BAs (zinc blende): search over pressure for a target minimum direct gap

Using PBE in VASP, I vary the pressure until the minimum direct gap of BAs (zinc blende) is 3.320 eV to within 0.005 eV. For this, I am restricted to runs at 0, 3, 6, 9 and 12 GPa.

I started at 0 GPa and got 3.246 eV. My starting point was already at the end of the range, and the result there was too low. That leaves only one direction to go, so the next run was 6 GPa, which gave 3.298 eV. A straight line through the last two runs reaches the target at about 8.5 GPa. The nearest setting available is 9 GPa, which gives 3.322 eV. Good enough: the result is within tolerance, and I made three runs in total.